I searched 13 crystals of four elements for a minimum direct gap of 2.4 eV, allowing 0.1 eV either way, calculating one candidate at a time with LDA in VASP 6.6.1.

Earlier calculations give the formation energy for all candidates. I list them below.

| candidate | formation energy (eV/atom) |
|---|---|
| Sc2AlIn2N5 (R3m) | -1.19 |
| SiGeSn2O8 (I-4) | -2.22 |
| AlBAsN (R3m) | -0.73 |
| ZnAl2SiO6 (I4/m) | -2.33 |
| B3SbAsP (Imm2) | 0.06 |
| AlGaIn4N6 (P3m1) | -0.47 |
| Sr2ZrTiO6 (Amm2) | -3.61 |
| Na2TaNbO6 (R3) | -2.94 |
| Zn3BeHg3S7 (R3m) | -0.59 |
| Li5GaTeN2 (P4/mmm) | -0.62 |
| CsKMgSe2 (P-4m2) | -0.89 |
| LaSc2BiO6 (P-3m1) | -3.23 |
| ScNbCo2Bi2 (R3m) | -0.40 |

For crystals of four elements, the earlier data suggest a pattern: the formation energy and the minimum direct gap mostly move in opposite directions. So when I needed a smaller minimum direct gap, I looked at candidates with a higher formation energy.

The search began with Zn3BeHg3S7, which gave a minimum direct gap of 0.3 eV.

Since the result was too low, the next candidate needed a lower formation energy. I chose Sr2ZrTiO6, with -3.61 eV/atom, and got 2.9 eV.

A linear estimate from the last two results points to a formation energy of about -3.03 eV/atom. Among those left, Na2TaNbO6 with -2.94 eV/atom comes closest, and its result was 2.7 eV.

The last two results place the target at a formation energy of about -1.93 eV/atom on a straight line. Nearest among the remaining crystals is SiGeSn2O8 (-2.22 eV/atom), which gave 1.9 eV.

A straight line through the last two results puts the target at a formation energy of about -2.67 eV/atom. Of the candidates left, ZnAl2SiO6 comes nearest with -2.33 eV/atom, and it gave 2.0 eV.

The search ended with no crystal found. From the rule I followed and the values collected so far, I expected the formation energy of the wanted crystal to fall between -2.94 eV/atom and -2.33 eV/atom. No candidate left untried has a formation energy in that interval. Of the crystals I did compute, Na2TaNbO6 came closest, with 2.7 eV.